The pressure is sought at which Ag (fcc) has a lattice parameter a of 4.0168 Å, to within 0.0020 Å. The lattice parameter a is calculated with PET-OMAD-S using UPET. Calculations are available only at the following settings: 0, 1.5, 3 and 4.5 GPa.

At 0 GPa, the first run yields 4.0495 Å.

It is known that pressure usually shortens the lattice parameters. As the value was too high, the search moved to 3 GPa, and the result was 4.0177 Å. This is within the tolerance, and the search was stopped after two runs.